The aim is to identify, from 13 crystals that contain nickel, a crystal whose formation energy equals −0.11 eV/atom with a tolerance of 0.02 eV/atom. Candidates are calculated one after another with MACE-MPA-0 in MACE.

Previously computed values of the mean nearest-neighbour distance are collected for all candidates in the following table.

| candidate | structure | mean nearest-neighbour distance (Å) |
|---|---|---|
| Ti5Ni3 | P4/mmm | 2.616 |
| Fe2Ni6Pd3Pt | Pmm2 | 2.568 |
| VCoNiSi6 | I4mm | 2.335 |
| BaNi2AsP | I4mm | 2.489 |
| CrCo2NiB4 | Pm | 1.969 |
| TiZn2Ni | Heusler | 2.599 |
| Ni3Ag2Sn2 | C2/m | 2.593 |
| Al2NiCuRu2 | P4mm | 2.545 |
| Ni3Ag3Sn2 | P4mm | 2.691 |
| CoNiSi4 | P4/mmm | 2.326 |
| NiCu2Pt | C2/m | 2.564 |
| TaGaNi3Cu3 | Pmmm | 2.545 |
| LaNiSnH2 | P6_3/mmc | 2.006 |

Earlier results for crystals that contain nickel indicate that those with a larger mean nearest-neighbour distance mostly also have a higher formation energy, and this trend guides the choice of candidates.

Fe2Ni6Pd3Pt is calculated first and gives −0.05 eV/atom. Since the result lies above the target, the next candidate should have a smaller mean nearest-neighbour distance. The choice is BaNi2AsP (2.489 Å), giving −0.73 eV/atom. From a linear estimate through the last two points, the target should lie at a mean nearest-neighbour distance of approximately 2.561 Å. We therefore calculate NiCu2Pt (2.564 Å), the nearest remaining candidate, obtaining −0.09 eV/atom. The target is reproduced within the tolerance, and this crystal is accordingly selected.